### Finding the right biaxial strain in the (001) plane for a chosen band gap in Th2BrN2Cl (P2_1/m)

Calculations with r2SCAN, run in VASP, are used here to find the biaxial strain in the (001) plane that brings the band gap of Th2BrN2Cl (P2_1/m) to 2.73 eV within 0.02 eV. Here the choice is restricted: a run can be set up at -3, -1.5, 0, +1.5 and +3 %, but nowhere else.

At -1.5 %, the starting point, the result is 2.83 eV. Too high, then. To learn which way the value moves, a second calculation at +1.5 % follows, and it yields 2.99 eV. A linear estimate puts the target at about -3.4 %. With -3 % as the closest available setting, the calculation returns 2.73 eV. That meets the target within the tolerance, so no further runs are needed.